Among 11 crystals of four elements, one with a longitudinal speed of sound of 5.52 km/s (tolerance 0.10 km/s) is sought. Each candidate is calculated in turn at the PET-OMat-S level in UPET.

The mean atomic mass of each candidate is already known and is listed below.

| candidate | mean atomic mass (u) |
|---|---|
| Al2InSbAs2 (Imm2) | 73 |
| W2MoSi4Ge2 (Fmm2) | 80 |
| Al3NiCuIr (P4mm) | 66 |
| Si2GeSnC2 (Imm2) | 45 |
| In3CuAu2Sn6 (P-3m1) | 126 |
| Cs2AgSbBr6 (Fm-3m) | 97 |
| CoNi2RuSi8 (P4mm) | 42 |
| Fe5Co2PdPt2 (P4/mmm) | 89 |
| AlCdAsSe (R3m) | 73 |
| Ga3SbAsP (Cm) | 73 |
| SrMgZnN2 (P2/c) | 41 |

For crystals of four elements, earlier results indicate that a higher mean atomic mass mostly goes with a lower longitudinal speed of sound. The next candidate is chosen on this basis.

Starting with Cs2AgSbBr6, the result is 2.72 km/s. Since the value is below the target, Si2GeSnC2 is chosen next for its lower mean atomic mass of 45 u. It yields 6.00 km/s. Too high. Moving to a higher mean atomic mass, the next run is Al3NiCuIr (mean atomic mass 66 u), with a result of 5.58 km/s. This crystal is the one sought, and the search ends.